## Screening crystals of space group P2/m that contain germanium for a target bulk modulus

The task is to find, among 10 crystals of space group P2/m that contain germanium, one whose bulk modulus is 147 GPa within 4 GPa. Calculations use PET-OMAD-S in UPET, one crystal at a time.

The table lists the formation energy of every candidate, taken from earlier calculations.

```
candidate,formation energy (eV/atom)
ZrPd2PtGe2,-0.5592
Cu3AuGe4,0.0354
Ti2SiGe,-0.5788
Zn3Pt4Ge3,-0.4103
HfPd2PtGe2,-0.5434
TiPd2PtGe2,-0.4967
Ge3TeSe2,-0.1705
GePb3,0.1154
Si3Ge,0.0080
Pt8Si3Ge,-0.6562
```

Earlier results for crystals of space group P2/m that contain germanium show that those with a higher formation energy mostly have a lower bulk modulus. This guides the choice here.

First: Ge3TeSe2, with a bulk modulus of 61 GPa. Too low. Next comes Pt8Si3Ge, with a lower formation energy of −0.6562 eV/atom, giving 211 GPa. On a straight line through the last two points, the target lies near a formation energy of −0.4490 eV/atom. Zn3Pt4Ge3 (−0.4103 eV/atom) is nearest and yields 144 GPa. This is the crystal that was sought, and the search ends.